At which pressure does the lattice parameter a of V2GeO (Cmmm) come to 4.872 Å, within 0.010 Å? This was determined from PBEsol calculations in VASP. Apart from 0, 4, 8, 12 and 16 GPa, no settings are accessible to the runs.

A first calculation was made at 0 GPa, giving 5.103 Å.

The value so far is too high. Since pressure usually shortens the lattice parameters, the next run uses 4 GPa, which gives 5.000 Å.

From a straight line through the two most recent results, the target should be met near 9.0 GPa. The run was made at 8 GPa, the nearest possible setting, giving 4.917 Å.

A straight line through the last two runs reaches the target at about 10.2 GPa. The nearest available setting is 12 GPa, which gives 4.845 Å.

Between the adjacent settings 8 GPa and 12 GPa, the result passes through the target of 4.872 Å, but both values miss it by more than the tolerance. The best available setting is therefore 12 GPa, with 4.845 Å. A linear estimate puts the crossing at about 10.5 GPa.